Here I determine the biaxial strain in the (001) plane at which AlAs (zinc blende) reaches a band gap of 1.097 eV, within 0.020 eV, by calculation with PBE in Quantum ESPRESSO. For the calculations, I am limited to -4.5, -3, -1.5 and 0 %.

Starting at −3 %, I get 1.243 eV. Too high. I need a second run to see which way to move, and at −1.5 % I obtain 1.373 eV. A linear estimate from the last two runs puts the target at about −4.7 %. I use the nearest setting, −4.5 %, and obtain 1.104 eV. The result lies within the tolerance, and I end the search.